Among 10 crystals of space group P-3m1, one with an elastic constant C33 of 90.84 GPa (tolerance 10.00 GPa) is sought. The elastic constant C33 is calculated candidate by candidate using SevenNet-0 in SevenNet. Each candidate's volume per atom is already known from earlier work and is given in the table below.

| candidate | volume per atom (Å³) |
|---|---|
| Nb4BCO2 | 11.83 |
| Zr2GeO6 | 10.75 |
| CuAu5Sn6 | 23.06 |
| NiAgSn2 | 20.49 |
| Sc3C2I | 16.72 |
| Sc3C2Cl | 14.63 |
| Ba3Ti2SnO9 | 13.63 |
| LaYGa2O6 | 13.59 |
| Cr2MoN3 | 9.11 |
| Sc3C2Br | 15.67 |

In earlier results for crystals of space group P-3m1, those with a larger volume per atom have mostly had a lower elastic constant C33. This trend, which holds for crystals of space group P-3m1, is used to guide the choice.

Sc3C2Cl is tried first and gives 190.78 GPa. As the result is too high, the search moves to a larger volume per atom, choosing Sc3C2I (16.72 Å³). This gives 181.96 GPa. The result exceeds the target, so a crystal with a larger volume per atom is needed. NiAgSn2, with 20.49 Å³, gives 100.22 GPa. The search is complete after three runs, as this is the crystal sought.